Setting the strain along [100] under uniaxial stress to obtain a given volume per atom for Pd2GeSn (Pmn2_1)

For Pd2GeSn (Pmn2_1), we search for the strain along [100] under uniaxial stress that gives a volume per atom of 16.92 Å³, within 0.01 Å³, using LDA as implemented in Quantum ESPRESSO. We compute this quantity only at -3, -2, -1 and 0 %.

Starting at -2 %, we obtain a value of 16.89 Å³.

With the current value too low, we turn to -1 %, because stretching a crystal usually gives it more volume. This run yields 16.92 Å³.

This result lies within the tolerance, and the search ends.